Searching crystals that contain germanium for a chosen effective electron mass

The question here is which of 11 crystals that contain germanium has an effective electron mass of 0.221 mₑ, within 0.010 mₑ. The effective electron mass is calculated one candidate at a time with PBE in GPAW. For the relaxation of the crystal structures, PBEsol was used, a different method from the one behind these values. For each candidate, the band gap has been calculated before, and the values are given in the table below.

| candidate | structure | band gap (eV) |
|---|---|---|
| MgCdGe2O6 | R3 | 2.5 |
| HfSiGe2O8 | Pmmm | 1.6 |
| SiGeSn2N4 | Pmc2_1 | 0.6 |
| Si2GeO6 | C2 | 4.8 |
| Rb2Ge2Br3Cl3 | P-4m2 | 0.4 |
| Y2HfGeO7 | Cm | 4.4 |
| SiGeSn2O8 | Pmmm | 1.1 |
| HfSi2GeO8 | Pm | 2.0 |
| SiGe2SnO8 | Imm2 | 1.8 |
| Si2GeO6 | C222 | 4.7 |
| TiGe2SnO6 | P4mm | 1.2 |

For crystals that contain germanium, previous calculations suggest that a larger band gap usually goes together with a larger effective electron mass. The search made use of this trend.

The search starts with Si2GeO6 (C2), which gives 0.530 mₑ.

The result lies above the target, so HfSiGe2O8 is tried next, as its band gap is smaller (1.6 eV). It gives 0.338 mₑ.

Since the result is above the target, a crystal with a smaller band gap is chosen next. This is Rb2Ge2Br3Cl3, whose band gap is 0.4 eV, and it gives 0.095 mₑ.

The last two results give a straight line. The target lies at a band gap of about 1.0 eV. Of the candidates left, SiGeSn2O8 is closest (1.1 eV). It gives 0.224 mₑ.

This is within the tolerance of the target, so this crystal is the one that was looked for.